At which biaxial strain in the (0001) plane does the density of Li2TaSbO6 (R3) come to 6.526 g/cm³, within 0.009 g/cm³? This question is addressed by PET-OMAD-S calculations performed with UPET. Runs are available exclusively at -1, -0.5, 0, +0.5 and +1 %, and no intermediate settings were examined.

Starting at 0 %, we obtain 6.552 g/cm³. The present value is too high. Because stretching a crystal usually lowers its density, the appropriate next setting is +0.5 %, and this yields 6.507 g/cm³. The target of 6.526 g/cm³ is bracketed by the neighbouring settings 0 % and +0.5 %, but both results lie outside the tolerance. The best available setting is +0.5 %, which gives 6.507 g/cm³, and a straight-line interpolation puts the target at approximately +0.29 %.